# The share of O replaced by P needed for a target gap between filled and empty levels in AlGaO3 (Cm)

This search looks for the share of O replaced by P at which the gap between filled and empty levels of AlGaO3 (Cm) hits 0.123 eV to within 0.200 eV, using PBEsol as implemented in Quantum ESPRESSO 7.5. Calculations can be done at 0, 5.56, 8.33 and 16.67 %, and at no other setting.

We start at 8.33 % and get 0.439 eV. That is too high, and a single run does not tell us which way to go, so we make a second run at 0 %. It gives 3.127 eV. The value moved away from the target, so we switch sides and run at 16.67 %. The result is 0.000 eV. This is close enough to the target of 0.123 eV, and the search stops after three runs. For exactly 0.123 eV, interpolation between the runs gives about 14.33 %.